The question here is at which share of Si replaced by Sn the lattice parameter a of SiGe (wurtzite) reaches 4.2724 Å, within 0.0100 Å. Calculations with PBEsol in the unnamed plane-wave code are used to answer it. The available settings are limited to 0, 33.3, 50, 83.3 and 100 %, and no runs are possible between or beyond them.

A first run at 0 % gives 3.9002 Å. The starting setting sat at the edge of what is available, and the value it produced is too low. That leaves only settings on one side. Running 33.3 % next gives 4.0257 Å. A straight line through the last two runs reaches the target at about 99 %. The nearest available setting is 100 %, which gives 4.3122 Å. The straight line through the last two points crosses the target at about 91 %. Running at 83.3 %, the closest available setting, gives 4.2384 Å. The search ends without a setting inside the tolerance. Settings 83.3 % and 100 % are neighbours, and their results bracket 4.2724 Å without either falling within range. Of the two, 83.3 % comes closest with 4.2384 Å. Interpolating linearly between them puts the target at about 91 %.